### Biaxial strain in the (010) plane as a control on the volume per atom of AlGa4In3As8 (Pm)

We ask at which biaxial strain in the (010) plane the volume per atom of AlGa4In3As8 (Pm) reaches 26.25 Å³, within 0.06 Å³, and answer with PET-OMat-S calculations in UPET 0.3.1. Runs are available at -1, 0, +1 and +2 % and at no other setting, so the answer must be one of these.

At +2 %, our first run yields 26.68 Å³. So far the result is too high. We know that stretching a crystal usually gives it more volume. This points us to 0 %, and the run there gives 25.92 Å³. We fit a straight line to the last two runs and read off about +0.9 %. The run at +1 %, nearest to that, gives 26.29 Å³. The result matches 26.25 Å³ within the tolerance, which ends the search.